**Target mean nearest-neighbour distance: a search over crystals that contain scandium**

Target: a mean nearest-neighbour distance of 2.1730 Å, within 0.0100 Å, among 10 crystals that contain scandium. Candidates are computed one by one using PET-OMAD-S+D3(BJ) in UPET.

Listed below is the mean atomic mass of each candidate, already known:

```
candidate          mean atomic mass (u)
ScAlIn2N4 (Cm)                     44.7
Sc2Al3GaN6 (Amm2)                  27.1
Sc6AlN7 (R-3m)                     28.2
ScAlN2 (R-3m)                      25.0
Sc3AlN4 (C2/m)                     27.2
Y2ScInN4 (I4/mmm)                  49.2
ScGaN2 (R-3m)                      35.7
ScAl7N8 (Pm)                       21.6
YSc2Ga2N5 (Imm2)                   38.8
ScInN2 (R-3m)                      46.9
```

The choice is guided by earlier results for crystals that contain scandium: where the mean atomic mass is higher, the mean nearest-neighbour distance is mostly larger.

We start with Sc3AlN4, which gives 2.1397 Å.

Since the value is too low, we pick Sc6AlN7 with its higher mean atomic mass (28.2 u) and obtain 2.1792 Å.

The result is within tolerance, so this is the crystal sought, and the search ends after two runs.